To find the biaxial strain in the (001) plane at which TaMoS4 (Pm) had a strain normal to the plane of −0.38 %, within 0.09 %, a series of PBE+D3(BJ) calculations was run in VASP 6.6.1. The calculations were restricted to the settings -2.4, -1.2, +1.2 and +2.4 %, and no other values were accessible.

A first run was made at −1.2 % and gave 0.41 %. At this stage the result was too high. It is known that a crystal that is stretched in a plane usually gets thinner across it, so the search moved to +1.2 %. There the value was −0.43 %. That value was close enough to −0.38 %, and no further runs were made. In total the search took two runs.